## Finding the biaxial strain in the (0001) plane that gives HfSe2 (R-3m) a target minimum direct gap

The aim is to find the biaxial strain in the (0001) plane at which HfSe2 (R-3m) has a minimum direct gap of 2.27 eV, to within 0.01 eV. Calculations use HSE06+D3 in VASP. Only the settings -3, -1.5, 0, +1.5 and +3 % can be used.

A first calculation at 0 % yields 2.22 eV.

This lies below the target. A second setting, -1.5 %, is tried to find the direction. The result is 2.15 eV.

From a straight line through the last two points, the target lies at about +1.1 %. The run at +1.5 % gives 2.27 eV.

The result meets the target of 2.27 eV within the tolerance. The search ends after three runs.